# Tuning the gap between filled and empty levels of BN (P-6m2) by changing the share of B replaced by Au

Using r2SCAN in the unnamed plane-wave code, we will search for the share of B replaced by Au at which the gap between filled and empty levels of BN (P-6m2) comes to -0.06 eV, allowing a deviation of 0.20 eV. Before these calculations, the crystal structures had been relaxed with r2SCAN+rVV10. You cannot pick any value you like here. Runs are possible at 0, 3.12, 5.56 and 12.5 %, and at no other settings.

The first calculation, at 5.56 %, gives 0.77 eV. That is too high. With only one run, we do not yet know which way to go, so a second run is made at 12.5 %. It gives 0.00 eV. We are now within the tolerance, which ends the search after two runs.